## Exercise: the strain along [010] under uniaxial stress that gives CdPb3Te3Se (Pmmm) a chosen density

Exercise: at which strain along [010] under uniaxial stress does the density of CdPb3Te3Se (Pmmm) reach 8.29 g/cm³, within 0.01 g/cm³? Calculations with PBEsol in VASP answer this. The available settings are limited to -3.6, -2.4, -1.2 and 0 %.

Run 1, at -1.2 %, gives 8.21 g/cm³.

With the value too low and given that stretching a crystal usually lowers its density, the search moves to -2.4 %. Result: 8.29 g/cm³.

Close enough to 8.29 g/cm³, within the tolerance. Done.